## Tuning of Li2TiF6 (P4_2/mnm) toward a target minimum direct gap by means of the thickness of a film with (001) faces

Calculations with PBEsol, performed in Quantum ESPRESSO, are used to find the thickness of a film with (001) faces that brings the minimum direct gap of Li2TiF6 (P4_2/mnm) to 4.94 eV within 0.01 eV. Only the settings 4.5, 8.9, 13.4 and 17.8 Å could be sampled in the runs.

The search is started at 13.4 Å, which yields 4.73 eV.

This value is too low. Since a single run does not show in which direction the setting must be changed, a second calculation is performed at 4.5 Å, which gives 4.94 eV.

The result therefore agrees with the target of 4.94 eV within the tolerance, so no further runs were made. In total, two runs were required.